Screening crystals of space group Cm that contain oxygen for a chosen Young's modulus

The target is a Young's modulus of 86 GPa, within 5 GPa. The candidates are 14 crystals of space group Cm that contain oxygen. Each run uses MACE-MPA-0+D3(BJ) in MACE 0.3.16 on one candidate.

For each candidate, the volume per atom is already known from previous calculations. The table collects these values.

| candidate | volume per atom (Å³) |
|---|---|
| Mg2ScGa3O8 | 11.066 |
| Ba2CuAgO3 | 22.196 |
| HfTi2Pb3O9 | 13.303 |
| MgZnCd2O4 | 14.185 |
| HfIn2GeO7 | 14.329 |
| Zn2Al2GaInO8 | 10.881 |
| Zn3Al2GaTl3O12 | 12.211 |
| Ti4SN4O | 16.756 |
| ZnSn5O6 | 18.060 |
| Bi4TeSe4O | 28.826 |
| LuAl2InO6 | 12.090 |
| MgZnCdO3 | 13.343 |
| ZrHf5N6O3 | 11.796 |
| Mg2SiGeO6 | 9.703 |

For crystals of space group Cm that contain oxygen, earlier results link volume per atom and Young's modulus. A higher value of one mostly comes with a lower value of the other. The choice of candidates follows this.

The first candidate is ZrHf5N6O3. Its Young's modulus comes out as 218 GPa. This is above the target. The next crystal is ZnSn5O6, whose volume per atom of 18.060 Å³ is larger. It gives 45 GPa. By a straight line through the last two points, the target lies near a volume per atom of 16.575 Å³. Of the candidates left, Ti4SN4O is closest, with 16.756 Å³. It yields 42 GPa. The result for Ti4SN4O departs from the expected trend. The volume per atom does not account for everything. Further candidates follow. To bring the value up, the next candidate should have a smaller volume per atom. The choice is HfTi2Pb3O9, at 13.303 Å³, which gives 82 GPa. The target of 86 GPa is reached within the tolerance. This crystal is the answer, found after four runs.